For Rb3NbO8 (I-42m), the task is to find the biaxial strain in the (100) plane at which the density comes to 3.803 g/cm³, give or take 0.004 g/cm³. The runs were done with PBE in Quantum ESPRESSO. Keep in mind that we can only run the calculations at -1.5, -1, -0.5 and 0 %, so the answer has to be one of those settings.

The first run, at 0 %, gives 3.718 g/cm³. The current result is too low, and stretching a crystal usually lowers its density. Putting those two together, the next setting to try was -0.5 %. It gave 3.747 g/cm³.

If the value changed linearly, the target would be reached near -1.47 %. So the next run is at -1.5 %, the nearest setting available, giving 3.803 g/cm³. Since this is within the tolerance, the search is finished, with three runs in total.